This search asks which biaxial strain in the (110) plane gives Ti5C2N3 (I4/mmm) a density of 5.207 g/cm³, with a tolerance of 0.008 g/cm³. The answer comes from a series of calculations with PET-MAD-S 1.6 in UPET. Only -1, -0.5, 0, +0.5 and +1 % are available as settings for the runs, and any answer must be chosen from among them.

Our first calculation, at +1 %, yields 5.082 g/cm³. Since the result so far is too low and since stretching a crystal usually lowers its density, the sensible next step is 0 %. Running it gives 5.163 g/cm³. A straight line through the last two runs reaches the target at about −0.54 %. The nearest setting available is −0.5 %, and it gives 5.205 g/cm³. This is close enough to 5.207 g/cm³ to count as a match, so no further runs are needed. In total we made three runs.